How the biaxial strain in the (100) plane sets the band gap of In2Si2O7 (C2/m)

Our target is a band gap of 4.23 eV for In2Si2O7 (C2/m), within 0.02 eV, and the setting to vary is the biaxial strain in the (100) plane. Each run is an HSE06@PBE calculation in GPAW 26.7.0. Each structure had first been relaxed with PBE, a separate method from that used for the calculations themselves. The calculations can only be run at a fixed set of settings, however: 0, +0.75, +1.5 and +2.25 %.

We begin at +1.5 %, which yields 4.27 eV. Too high, then. Since one result says nothing about the direction of change, a further run follows at 0 %, producing 4.44 eV. The step took us in the wrong direction. Going the other way, to +2.25 %, yields 4.17 eV. No available setting hits the target. The neighbouring settings +1.5 % and +2.25 % bracket 4.23 eV, yet both miss it by more than the tolerance allows. The nearest result comes from +1.5 %, with 4.27 eV. Interpolating linearly between them puts the target at roughly +1.80 %.